The goal is a density of 3.03 g/cm³ for BP (wurtzite), give or take 0.01 g/cm³. The question is what pressure gets there. We use PBEsol calculations in VASP to find out. Runs were possible at a fixed set of settings only. These were 0, 4, 8 and 16 GPa.

The search begins at 0 GPa, with a result of 3.00 g/cm³.

The search tries 4 GPa next and gets 3.07 g/cm³. The reason for this choice is simple. The value was too low, and pressure raises the density. The best the search can offer is 0 GPa, with 3.00 g/cm³. It is not within the tolerance. The target of 3.03 g/cm³ lies between the results for the neighbouring settings 0 GPa and 4 GPa. On a straight line between those results, it would be reached at about 1.7 GPa.